Using UPET 0.3.1 with PET-OMAD-S, we determined which pressure brings the volume per atom of TiO2 (I4_1/amd) to 11.119 Å³, allowing a deviation of 0.010 Å³. Runs are available at 0, 1.5, 3 and 4.5 GPa and at no other settings.

At 0 GPa, the calculated value is 11.295 Å³.

The current value is too high. As pressure lowers the volume per atom, the appropriate next setting is 1.5 GPa, and this yields 11.203 Å³.

The last two values, joined by a straight line, point to about 2.9 GPa. Since 3 GPa is the closest available setting, it was used next and gives 11.115 Å³.

As this falls within the tolerance, the search stops, having taken three runs in total.

The following table gives every run mentioned above, in the sequence in which the runs were carried out.

```
pressure (GPa)  volume per atom (Å³)
0                             11.295
1.5                           11.203
3                             11.115
```